Among 12 crystals that contain cadmium, the search looks for one with a minimum direct gap of 2.66 eV (within 0.09 eV). Each candidate is calculated separately with HSE06@PBE in GPAW 26.7.0. The geometries were not relaxed with the method used for the values here, but with r2SCAN. Each candidate's mean atomic mass was available from the start and is listed below.

```
candidate             mean atomic mass (u)
CdAl2O4 (spinel)                     32.91
CaMg2CdTe4 (Cm)                      88.94
MgIn4CdSe8 (F-43m)                   87.70
CdSnP2 (I-42d)                       73.27
CaMg2CdO4 (Cm)                       33.14
Zn5CdS6 (P3m1)                       52.64
BaCdAsF (P4/nmm)                     85.92
InCdS2Cl (P2/m)                      65.36
MgZn2CdTe2Se2 (Cmm2)                 85.08
Cd4TeSeS2 (Cm)                       90.04
ZnCd2HgS4 (P3m1)                     77.38
Cd3SeS2 (Imm2)                       80.05
```

Within crystals that contain cadmium, previous results show an opposite trend between the two properties: as the mean atomic mass increases, the minimum direct gap mostly decreases. The next candidate is chosen with this in mind.

First, MgZn2CdTe2Se2 is calculated. Its minimum direct gap is 1.72 eV. To bring the result up, the search picks a crystal with a lower mean atomic mass: CdSnP2 (73.27 u). It gives 1.05 eV. CdSnP2 did not follow the rule of thumb: its result lies further from the target. The mean atomic mass is therefore not all that matters. The search goes on. To bring the result up, the search picks a crystal with a lower mean atomic mass: CaMg2CdO4 (33.14 u). It gives 3.38 eV. The last result is too high, so a crystal with a higher mean atomic mass is next: Zn5CdS6, whose mean atomic mass is 52.64 u. It gives 2.64 eV. With this result the search is complete. It took four runs in total.